We run VASP with PBEsol on Y2ScInN4 (P2/m) and change the biaxial strain in the (001) plane until the mean nearest-neighbour distance lands on 2.3015 Å, within 0.0010 Å. Here the calculations cover -2.4, -1.6, -0.8 and 0 % and no other settings.

Our first try is at 0 %, and it comes out at 2.3289 Å. Right now we are too high. Here the physics helps: stretching a crystal usually moves its atoms apart. That points us to -0.8 %, which gives 2.3196 Å. The linear estimate from the last two runs puts the target at about -2.36 %. So we go to -2.4 %, the nearest setting we have, which gives 2.3014 Å. We are within the tolerance now, so we can stop. In total it takes three runs.